Finding a crystal of the required mean nearest-neighbour distance among crystals of three elements

We are looking for a crystal with a mean nearest-neighbour distance of 2.00 Å, give or take 0.02 Å, among 11 crystals of three elements. Each candidate is calculated in turn with LDA, using GPAW 26.7.0. Each candidate's mean atomic mass is already on hand and is given in the table below.

\begin{tabular}{lr}
\hline
candidate & mean atomic mass (u) \\
\hline
Co2PdS4 (spinel) & 50 \\
CeBC (I4mm) & 54 \\
Hg2PCl (P3m1) & 117 \\
NaCoO2 (R-3m) & 28 \\
LuTaO4 (I-4m2) & 70 \\
Ga4Sb3P (Amm2) & 84 \\
Al5In3As8 (Amm2) & 67 \\
GaInSe2 (P6\_3mc) & 86 \\
Al2AsP (Pmc2\_1) & 40 \\
HfTiO4 (Pc) & 48 \\
ScZr2C3 (I4/mmm) & 44 \\
\hline
\end{tabular}

Among crystals of three elements, a higher mean atomic mass has mostly gone with a larger mean nearest-neighbour distance in earlier results. The search uses this as a guide. We begin with Ga4Sb3P. Its mean nearest-neighbour distance is calculated as 2.49 Å. Above target, hence a candidate with a lower mean atomic mass: Al2AsP, with 40 u, giving 2.37 Å. That is too high, so a crystal with a lower mean atomic mass is next: NaCoO2, whose mean atomic mass is 28 u. It gives 2.00 Å. NaCoO2 gives 2.00 Å, close enough to 2.00 Å. Search closed after three runs.